## Which of the crystals of space group P3m1 comes closest to a target minimum direct gap?

Calculations with WC in FLEUR, one candidate at a time, are used to find which of 15 crystals of space group P3m1 has a minimum direct gap of 2.760 eV, within 0.090 eV. The structures were not relaxed with the same method: that step was done earlier with PBE. For each candidate, the mean atomic mass is known in advance. It is listed here.

| candidate | mean atomic mass (u) |
|---|---|
| GaInBN3 | 39.56 |
| ScAl2GaN4 | 28.08 |
| Ga5InAs3P3 | 65.09 |
| YAlN2 | 35.98 |
| CaGaSiH | 34.72 |
| Al2GaP3 | 36.10 |
| Cd6Se5S | 91.78 |
| Pb2SbI | 165.76 |
| Cd4Te3Se | 113.93 |
| AlIn2AsP2 | 65.58 |
| Mg3Cd3Se5S | 69.76 |
| CdPbSe2 | 119.39 |
| Ba2TeO | 104.56 |
| Si2PbC3 | 49.90 |
| MgZn2SeS2 | 49.69 |

Since earlier results for crystals of space group P3m1 show the minimum direct gap mostly falling as the mean atomic mass rises, we choose candidates with this in mind.

Our first choice is Cd6Se5S, which gives 0.431 eV.

The value falls short, which points to a crystal with a lower mean atomic mass. For ScAl2GaN4 (mean atomic mass 28.08 u) the calculation yields 2.727 eV.

That matches the target of 2.760 eV, and the search is complete.